The following runs, performed with PBE+D3(BJ) in VASP 6.6.1, seek the share of Cl replaced by Br that brings the density of ZrHfCl8 (P2) to 4.226 g/cm³, with a tolerance of 0.100 g/cm³. Calculations are available only at the following settings: 0, 37.5, 50, 87.5 and 100 %.

Starting at 100 %, the value obtained is 4.689 g/cm³. At the extreme setting used first, the value was too high. This leaves only the settings on one side to be tried. The run at 87.5 % gives 4.521 g/cm³. The straight line defined by the last two runs meets the target at approximately 66 %. The next run is therefore made at 50 %, the nearest available setting, giving 4.040 g/cm³. No available setting meets the tolerance. The target of 4.226 g/cm³ lies between the results for the neighbouring settings 50 % and 87.5 %, but neither is close enough. The closer of the two is 50 %, with 4.040 g/cm³. Linear interpolation between the two results reaches the target at about 65 %.